The question was at which biaxial strain in the (10-10) plane the minimum direct gap of Cs3AgO (P6_3/mmc) would reach 1.48 eV, within 0.01 eV, and we answered it with PBEsol calculations in VASP 6.6.1. Only the settings -3, -2, -1 and 0 % are admissible for the calculations.

At 0 %, the starting point, the calculation gave 1.52 eV.

That first run, at the outermost setting, gave a value that was too high. Nothing lay past it, so we went the other way to −2 %, and the result was 1.43 eV.

The linear estimate from the last two runs put the target at about −0.9 %, so we went to −1 %, the nearest available setting. That gave 1.48 eV.

This result was close enough to the target of 1.48 eV, and the search ended after three runs.

For reference, this is every run we made, listed in the order we made them.

| strain (%) | minimum direct gap (eV) |
|---|---|
| 0 | 1.52 |
| −2 | 1.43 |
| −1 | 1.48 |